Using SIESTA 5.4.2 with PBE, a series of runs for Mg3Zn2Cd3O8 (Pmm2) was made to locate the biaxial strain in the (001) plane that gives a band gap of 1.01 eV to within 0.01 eV. All crystal structures were relaxed beforehand with r2SCAN. Only the settings -3, -1.5, 0, +1.5 and +3 % were accessible in the calculations.

The first run, at 0 %, gives 0.98 eV.
This is below the target, and since a single run does not show which direction to take, a second run follows at -3 %, giving 1.05 eV.
A straight line through the last two runs reaches the target at about -1.3 %. The nearest available setting is -1.5 %, which gives 1.01 eV.
With this value inside the tolerance, the search is complete.